Here the question was which of 9 sheets that contain lead reaches an ionisation energy of 4.440 eV, to within 0.090 eV. The candidates were done one after another with r2SCAN+rVV10 in VASP.

We already have the band gap of each candidate from previous calculations. They are:

\begin{tabular}{lrr}
\hline
candidate & form & band gap (eV) \\
\hline
SnPbO2 & 2 layers & 1.57 \\
Pb2TeSe & single layer & 1.17 \\
PbSb2Te4 & 2 layers & 0.62 \\
PbBi2Te4 & 2 layers & 0.93 \\
PbBr2 & 2 layers & 3.04 \\
PbIF & single layer & 2.72 \\
PbPTe3 & single layer & 1.34 \\
PbSe & 3 layers & 1.32 \\
PbI2 & 2 layers & 2.83 \\
\hline
\end{tabular}

Earlier results for sheets that contain lead show that those with a larger band gap mostly have a higher ionisation energy. That gives a sensible way to choose which candidate to try.

1. I started with PbSe, which gives 4.567 eV.
2. Too high, so the next choice is a crystal whose band gap is smaller. That is Pb2TeSe, at 1.17 eV, and it comes out at 4.494 eV.

Pb2TeSe meets the target with 4.494 eV, after two runs.